**Screening copper-doped crystals by substitution energy**

Among 10 copper-doped crystals, which one reaches a substitution energy of 2.709 eV within 0.070 eV? The substitution energy is calculated for a single candidate at a time, using r2SCAN in the unnamed plane-wave code. For each candidate, the distance to the site's neighbours is available from previous calculations and is listed below.

| candidate | crystal structure | defect | mean distance to neighbours (Å) |
|---|---|---|---|
| ZrTiSi2Ge2 | C2 | Cu-doped, cell of 36 atoms | 2.9290 |
| MgZnO2 | P3m1 | Cu-doped, cell of 32 atoms | 1.9853 |
| TaBe2 | cubic Laves | Cu-doped, cell of 24 atoms | 2.7140 |
| Al4RhRu3 | Im-3m | Cu-doped, cell of 32 atoms | 2.6139 |
| CdTe | wurtzite | Cu-doped, cell of 36 atoms | 2.6039 |
| SrNi2Ge | P6_3/mmc | Cu-doped, cell of 32 atoms | 2.4553 |
| ZnGeN2 | Pna2_1 | Cu-doped, cell of 32 atoms | 2.0341 |
| Li3NbS4 | P-43m | Cu-doped, cell of 32 atoms | 2.3514 |
| NaAg2 | P6/mmm | Cu-doped, cell of 27 atoms | 2.9483 |
| Zn4SeS3 | R3m | Cu-doped, cell of 32 atoms | 2.3121 |

For copper-doped crystals, earlier results suggest that the substitution energy is mostly lower where the distance to the site's neighbours is larger. We let this guide the search. Our first choice is Cu-doped CdTe. Its substitution energy is 1.543 eV. The value is too low. Cu-doped MgZnO2 has a smaller distance to the site's neighbours, namely 1.9853 Å, so it comes next, giving 2.689 eV. The value agrees with the target within the tolerance, and the search is complete after two runs.